Screening crystals of four elements for a given shear modulus

The goal is a crystal with a shear modulus of 170.59 GPa. A deviation of up to 5.00 GPa is accepted. There are 13 crystals of four elements to choose from. We calculate them one by one with MACE-MPA-0 in MACE.

Earlier calculations give the volume per atom of each candidate. The table lists these values.

\begin{tabular}{lrr}
\hline
candidate & structure & volume per atom (Å³) \\
\hline
La4BiSbO4 & P4/nmm & 23.22 \\
Mg2Zn3CdO6 & C2 & 12.98 \\
Sr3Ti2RuO9 & P4/mmm & 12.38 \\
Rb3K3Ag2O2 & Pmmm & 32.87 \\
YSc4GaN6 & P2/m & 11.83 \\
AlGa5As5P & P3m1 & 23.21 \\
HfTaNb5N7 & Cm & 11.21 \\
Mn3Cd2Re3Ge4 & Cmmm & 17.69 \\
Ni2Ru2Si3Ge & Pm & 13.36 \\
Cr2Mo2CN3 & P-6m2 & 9.31 \\
Na2MnSnTe4 & Cm & 30.26 \\
TiTa2Si4Ge2 & C2 & 14.85 \\
V2FeCo5N2 & Fmmm & 10.38 \\
\hline
\end{tabular}

The choice follows a trend seen in earlier results for crystals of four elements. Those with a larger volume per atom mostly have a lower shear modulus.

1. For Ni2Ru2Si3Ge, the first candidate, the shear modulus is 87.08 GPa.
2. This lies below the target. We therefore try Cr2Mo2CN3, whose volume per atom is smaller, at 9.31 Å³. Its result is 171.31 GPa.

This is the crystal that was sought.